We look for the biaxial strain in its plane that brings the electron affinity of Sn3Se2S4 (single layer) to 5.24 eV (tolerance 0.01 eV), calculating with PBEsol+D3 in GPAW. Before these calculations, all structures had been relaxed with r2SCAN. Settings available for runs: 0, +0.75, +1.5 and +3 %. Intermediate values are not covered.

A first run at 0 % yields 5.12 eV.

+1.5 % is tried next and gives 5.19 eV. It was the only direction left, because the first run used an extreme setting and its value was too low.

From a linear estimate the target lies at about +2.57 %. Running at the nearest setting, +3 %, yields 5.24 eV.

This is within the tolerance, so the search ends.